To identify which of 12 crystals that contain lutetium has a band gap of 1.29 eV within 0.10 eV, we calculate the candidates one at a time with PBE+D3(BJ) in Quantum ESPRESSO 7.5. Before these calculations, the crystal structures are relaxed with PBE.

The table below lists the mean atomic mass of each candidate, which is known beforehand.

\begin{tabular}{lr}
\hline
candidate & mean atomic mass (u) \\
\hline
LuAlO3 (Cm) & 50.0 \\
Lu2O3 (P-3m1) & 79.6 \\
LaLuO3 (P3m1) & 72.4 \\
Lu2Si2O7 (C2/m) & 47.1 \\
Lu2CdS4 (spinel) & 84.4 \\
Lu2O3 (R-3c) & 79.6 \\
LaLuAl2O6 (R32) & 46.4 \\
NaLuO2 (I4\_1/amd) & 57.5 \\
LuAuSn (half-Heusler) & 163.5 \\
LuAlGaInO6 (Cm) & 48.2 \\
Lu2GaInO6 (P-6m2) & 63.0 \\
Lu2AlGaO6 (C2/m) & 54.3 \\
\hline
\end{tabular}

The choice follows a trend from earlier results for crystals that contain lutetium: those with a higher mean atomic mass mostly show a smaller band gap.

For NaLuO2, the first candidate, we obtain a band gap of 4.28 eV.

To bring the value down, we select Lu2O3 (P-3m1), whose mean atomic mass of 79.6 u is higher, and obtain 4.12 eV.

Since the result is too high, the next candidate has a higher mean atomic mass. For LuAuSn (163.5 u), we obtain 0.00 eV.

Since the result is too low, the next candidate has a lower mean atomic mass. For Lu2CdS4 (84.4 u), we obtain 1.24 eV.

The result identifies this crystal as the one sought.